Calculations at the HSE06@PBE level with GPAW were used to find the biaxial strain in the (001) plane for which the minimum direct gap of Ge4Se3S (Pm) equals 1.52 eV to within 0.03 eV. All calculations were performed on geometries previously relaxed with rev-vdW-DF2. Only the settings -1, 0, +1 and +2 % could be sampled in the calculations.

A value of 1.59 eV resulted from the initial run at 0 %. The value was too high. To establish the direction of the change, a further run was carried out at +1 %, which gave 1.62 eV. As the last step had been taken in the wrong direction, the setting was changed to -1 % on the opposite side, where 1.42 eV was obtained. No setting was found that meets the tolerance. The results for -1 % and 0 %, two neighbouring settings, lie on either side of 1.52 eV. With 1.59 eV, 0 % comes closest. Interpolating linearly between the two results gives an estimate of about -0.4 %.